The task is to find, among 8 crystals of space group Pnma that contain tellurium, a crystal whose band gap is 1.857 eV to within 0.070 eV. Each candidate is calculated in turn with PBEsol, using GPAW 26.7.0.

Earlier calculations already give the mean nearest-neighbour distance for each candidate, as listed in the following table.

```
candidate  mean nearest-neighbour distance (Å)
AlInTe2                                   2.75
K2Te3                                     3.10
BaHfTe3                                   2.96
Cs2Te                                     3.74
LiHgTe                                    2.85
ZrTe                                      2.85
KNaTe                                     3.24
Rb2Te                                     3.59
```

Since earlier results for crystals of space group Pnma that contain tellurium show that those with a larger mean nearest-neighbour distance mostly have a larger band gap, we let the mean nearest-neighbour distance guide our choice. We begin the search with BaHfTe3, obtaining a band gap of 0.181 eV. Since we are below the target, the next candidate should have a larger mean nearest-neighbour distance. We choose Rb2Te, whose mean nearest-neighbour distance is 3.59 Å, and get 1.752 eV. A straight line through the last two results puts the target at a mean nearest-neighbour distance of about 3.63 Å. Of the candidates left, Cs2Te is closest, at 3.74 Å. It gives 1.824 eV. The calculation for Cs2Te gives 1.824 eV, within the tolerance, so we stop here after three runs.